## What biaxial strain in the (0001) plane gives C (R-3m) the wanted volume per atom

Question: at which biaxial strain in the (0001) plane does the volume per atom of C (R-3m) reach 8.450 Å³, within 0.030 Å³? I answer it with GFN1-xTB calculations in tblite. I can only run the calculations at -1.6, -0.8, 0, +0.8 and +1.6 %.

First run at 0 %: 8.699 Å³. The last result is too high, and stretching a crystal usually gives it more volume. I therefore chose -1.6 % as the next setting. Result: 8.440 Å³. This is close enough to 8.450 Å³, and the search ends. By interpolation between runs, I put the exact crossing of 8.450 Å³ at about -1.538 %.